**Locating a crystal with a chosen band gap among crystals of three elements**

This protocol describes a search through 8 crystals of three elements for a band gap of 0.90 eV, within 0.08 eV. The candidates are calculated one by one with VASP at the SCAN+rVV10 level.

The table below lists the formation energy of each candidate, known from earlier calculations.

```
candidate,formation energy (eV/atom)
HfCdO3 (R-3),-2.8669
Zn3CdSe4 (P-4m2),-0.7273
KNbO3 (P4mm),-2.8944
SmB5C (P4mm),-0.3366
TiTa2N (P4/nmm),-0.9207
CdPbAs2 (I-42d),0.0097
HfCdN2 (P3m1),-1.0391
ZrTiS6 (Pm),-1.3439
```

The choice is guided by earlier results for crystals of three elements. In those, crystals with a higher formation energy mostly show a smaller band gap. The first calculation, for TiTa2N, gives 0.00 eV. The value falls short of the target. A candidate with a lower formation energy is ZrTiS6 (-1.3439 eV/atom), and its result is 0.88 eV. That meets the target of 0.90 eV, so the search stops with this crystal.